Using the unnamed code with PBEsol, the formation energy is calculated for one candidate at a time, to find which of 12 crystals of space group I-4m2 has a value of -0.1968 eV/atom, within 0.0400 eV/atom. Before the search starts, the mean atomic mass of each candidate is known. The values are given below.

| candidate | mean atomic mass (u) |
|---|---|
| Ga3In2As5 | 81 |
| ZrAsN2Cl | 46 |
| Mg2Zn3SeS4 | 45 |
| RbLiCuBr4 | 68 |
| GeSb2Se4 | 90 |
| NbAlAgRu | 82 |
| TiAgRu2 | 89 |
| ZrHf2TiN4 | 69 |
| ZnHg4S5 | 103 |
| ZrTiW2N4 | 70 |
| GeBi2Te4 | 143 |
| Si2Ge3Pb | 80 |

The choice of candidates was guided by a trend seen in earlier results for crystals of space group I-4m2: those with a higher mean atomic mass mostly have a higher formation energy. The search starts with GeBi2Te4, which gives -0.0504 eV/atom. This is too high, so the next candidate has a lower mean atomic mass: GeSb2Se4, with 90 u. It gives -0.1725 eV/atom. With this value inside the tolerance, this crystal is the one that was looked for.